Which strain along [010] under uniaxial stress gives YTaO4 (P2/c) an effective hole mass of 1.921 mₑ, to within 0.020 mₑ? Calculations with PBE in VASP are used to find out. Consider only -2, -1, 0 and +1 %, since runs at any other setting are not possible here.

We begin at 0 % and obtain 2.071 mₑ. Too high. To learn which way to move, a second run follows at -2 %, giving 1.918 mₑ. This meets the target of 1.921 mₑ within the tolerance. The search ends after two runs.